### Searching crystals of space group R3m for a given density

There are 17 candidates, all crystals of space group R3m. The goal is a density of 6.140 g/cm³, with a tolerance of 0.300 g/cm³. Calculations use MACE-MPA-0 in MACE 0.3.16, one crystal at a time. Each candidate's mean atomic mass is listed below. No calculation is needed for it.

| candidate | mean atomic mass (u) |
|---|---|
| BeHgS2 | 68.43 |
| AlGa4P2N3 | 40.98 |
| CaSiGe | 46.93 |
| Ga2In3As2P3 | 72.67 |
| Re4As6S3 | 99.27 |
| HfTiV2Si4 | 55.07 |
| Cu4SiP10 | 39.47 |
| TaNb2MoC3 | 71.25 |
| Ca2ZrHfO6 | 44.59 |
| CsAlBr2Cl2 | 65.10 |
| Nb2AlCo7Mo3 | 70.24 |
| CdSnN2 | 64.78 |
| Fe2NiPt | 91.37 |
| ZnHgSe2 | 105.98 |
| YSc2Al2Sb5 | 84.16 |
| GaIn3Sb4 | 112.65 |
| YAsO3 | 42.36 |

Among crystals of space group R3m, a higher mean atomic mass mostly goes with a higher density. Earlier results show this. The choice of candidate follows it. Ca2ZrHfO6 is calculated first. It gives 5.136 g/cm³. The result falls short of the target. So the search moves to a higher mean atomic mass, picking HfTiV2Si4 (55.07 u). The result is 6.074 g/cm³. This is the crystal that was looked for. The search took two runs.